To find the biaxial strain in the (110) plane at which the density of SiO2 (I-42d) is 2.00 g/cm³, within 0.01 g/cm³, I ran a series of calculations with HSE06 in the unnamed plane-wave code. Bear in mind that the calculations can be set up at 0, +1.5, +3 and +4.5 % and at no other settings.

To begin with I tried 0 %, which gave 2.16 g/cm³. Since the value was too high and stretching a crystal usually lowers its density, the sensible next step was +1.5 %. It gave 2.11 g/cm³.

From a linear estimate based on the last two runs, the target should lie near +4.8 %, so I went to the nearest available setting, +4.5 %, and got 2.00 g/cm³. Since this lies within the tolerance, the search was complete after three runs.